The question is at which share of Al replaced by In the lattice parameter c of Al3GaO6 (R3) reaches 13.4392 Å, within 0.0600 Å. I answer it with PBEsol calculations in VASP 6.6.1. For this check, calculations are possible at 0, 33.3, 66.7 and 100 % only, and I cannot add intermediate settings.

At 100 % the result is 14.2295 Å. The first run was at the end of the setting range, and its value was too high. With only one direction left, I moved to 33.3 %, which gave 13.4251 Å. That is within tolerance, so I stopped there.